Looking through crystals that contain iron for the right longitudinal speed of sound

The question was which of 8 crystals that contain iron has a longitudinal speed of sound of 6.5 km/s, within 0.1 km/s. I calculated the longitudinal speed of sound one candidate at a time with PET-OMat-S in UPET.

For each candidate, the volume per atom is known from previous calculations:

```
candidate           volume per atom (Å³)
K2FeAgH6 (P4/mmm)                  12.32
AlFeAs2O6 (R3m)                    12.54
MnFe3 (P2/m)                       11.19
FeNiP (Pm)                         11.03
BaFe2PbO6 (P4/mmm)                 12.58
FeNi2Pt (R3m)                      12.55
Fe2Ni2PdIr3 (Pmm2)                 13.10
NaFeP2S7 (C2)                      24.61
```

Earlier results for crystals that contain iron show that those with a larger volume per atom mostly have a lower longitudinal speed of sound, so I used that to guide the choice.

K2FeAgH6 came first and gave 4.5 km/s.

That is too low, so the next candidate needed a smaller volume per atom: FeNiP, with 11.03 Å³. It gave 6.5 km/s.

That puts it within the tolerance, so I stopped the search with this crystal.